### Search over biaxial strain in the (110) plane for a prescribed volume per atom of PbBi (P4/mmm)

The aim here is to find the biaxial strain in the (110) plane for which PbBi (P4/mmm) has a volume per atom of 32.147 Å³, to within 0.010 Å³. Calculations were carried out with ABINIT at the PBE level. Runs are available at -3, -2, -1 and 0 % and at no other settings.

At 0 %, the calculated value is 32.312 Å³.

Given that stretching a crystal usually gives it more volume, and that the value found so far is too high, the search continues at -2 %. The result there is 32.141 Å³.

As this falls within the tolerance, the search stops, having taken two runs in total.